Using GPAW 26.7.0 with PW91, we look for the thickness of a film with (10-10) faces at which the electron affinity of MgTe (wurtzite) comes to 3.41 eV, to within 0.02 eV. Relaxation of the structures had been done with PBE ahead of these runs. Runs are possible only at 4, 8, 12 and 16 Å.

A first calculation at 4 Å returns 3.02 eV.

Too low: that was the outcome of the first run, made at the end of the available range. With the search now confined to one side, 12 Å is tried next and gives 3.44 eV.

Bracketed by 4 Å and 12 Å, the target calls for a run at 8 Å, which gives 3.40 eV.

The target of 3.41 eV is met within the tolerance, and the search is complete after three runs.